**Choice of thickness of a film with (110) faces for a required surface energy in V2CN (P4/mmm)**

We need the thickness of a film with (110) faces that brings the surface energy of V2CN (P4/mmm) to 1.183 J/m², within 0.002 J/m². Runs are made with PBE in Quantum ESPRESSO. The run grid is fixed at 4.1, 6.2, 8.3 and 10.3 Å. Points between these settings cannot be run.

First run, at 8.3 Å: 1.099 J/m². Below target. We try 6.2 Å to learn which way to move. It gives 1.179 J/m².

The step was too small. Going further, to 4.1 Å, gives 1.184 J/m². The target was 1.183 J/m². This result is within the tolerance, so the search stops.